One candidate at a time, r2SCAN calculations in VASP 6.6.1 give the formation energy of 10 crystals of space group Cm that contain phosphorus, until one reaches -0.7097 eV/atom within 0.0300 eV/atom.

The mean atomic mass of each candidate is already known:

```json
[
  {"candidate": "Al2In2BP5", "mean atomic mass (u)": 44.9},
  {"candidate": "Al5SbAs3P", "mean atomic mass (u)": 51.2},
  {"candidate": "AlGaIn2AsP3", "mean atomic mass (u)": 61.8},
  {"candidate": "Al5GaSb2P4", "mean atomic mass (u)": 47.7},
  {"candidate": "Al3GaPN3", "mean atomic mass (u)": 28.0},
  {"candidate": "Al6AsP5", "mean atomic mass (u)": 32.6},
  {"candidate": "In6SbAs3P2", "mean atomic mass (u)": 91.4},
  {"candidate": "In6PN5", "mean atomic mass (u)": 65.8},
  {"candidate": "Al6GaP7", "mean atomic mass (u)": 32.0},
  {"candidate": "Ta2Nb2AsP3", "mean atomic mass (u)": 89.4}
]
```

For crystals of space group Cm that contain phosphorus, earlier results show mean atomic masses and formation energies rising together in most cases, and the choice of candidates follows this. The search begins with Al5GaSb2P4, at -0.4877 eV/atom. The result is too high. Next is Al6GaP7, whose mean atomic mass is lower (32.0 u), giving -0.7141 eV/atom. This lies within tolerance, so this crystal is the one sought.